This search looks for the pressure at which the volume per atom of W6Mo (C2/m) equals 15.695 Å³ within 0.030 Å³. Each run is an EAM calculation in LAMMPS. The available settings are 0, 3, 6 and 12 GPa. I cannot run the calculation at any other value.

My first run is at 6 GPa and gives 15.563 Å³. The value so far is too low. Since pressure lowers the volume per atom, I moved to 0 GPa, which gave 15.862 Å³.

A linear estimate from the last two runs puts the target near 3.4 GPa, so I run at 3 GPa, the closest setting available. It gives 15.708 Å³. This result is close enough to the target of 15.695 Å³, and I end the search after three runs.